Goal: find one of 13 crystals of three elements with a transverse speed of sound of 2.842 km/s, within 0.100 km/s. Candidates are calculated one by one with MACE-MPA-0 in MACE 0.3.16.

For each candidate, the volume per atom is known from earlier calculations. The table shows these values.

| candidate | structure | volume per atom (Å³) |
|---|---|---|
| CdHg2S3 | Imm2 | 26.9 |
| Si7SnC8 | F-43m | 11.2 |
| HfV3Se8 | P1 | 20.6 |
| Al2In3P5 | Imm2 | 24.1 |
| CoCu3Pt2 | P3m1 | 13.4 |
| TiSbO3 | R3m | 13.9 |
| ScBO3 | R-3c | 10.3 |
| ZnHgSe2 | Pna2_1 | 27.0 |
| CoNiPd2 | Pmm2 | 13.4 |
| FeRu2Sn | Heusler | 15.2 |
| Zr6CN5 | Cmmm | 12.3 |
| ScGaN2 | P4/mmm | 10.8 |
| Zr5C2N3 | R-3m | 12.5 |

Earlier results for crystals of three elements show that those with a larger volume per atom mostly have a lower transverse speed of sound. This guides the choice.

1. We start with ZnHgSe2. It gives 1.646 km/s.
2. Below the target, so we move to a smaller volume per atom. HfV3Se8 has 20.6 Å³ and gives 1.904 km/s.
3. This falls short. The next candidate, FeRu2Sn, has a smaller volume per atom of 15.2 Å³. Its result is 2.786 km/s.

The search is complete. This is the crystal it was looking for.